At what strain along a shortest lattice vector under uniaxial stress does ReMoS4 (single layer) have a minimum optical phonon frequency of 107.20 cm⁻¹, within 0.60 cm⁻¹? PBEsol runs in the unnamed plane-wave code are used to find out. The available settings are -0.5, 0, +0.5 and +1 %, and nothing in between can be run.

Run one: +0.5 %, giving 110.88 cm⁻¹. Above target. A second run at -0.5 % is needed to see the direction, and it gives 118.16 cm⁻¹. From the last two runs, a linear estimate gives roughly +1.01 %. +1 % is the nearest setting on offer, and it yields 107.07 cm⁻¹. Here the search ends, since the result is within the tolerance.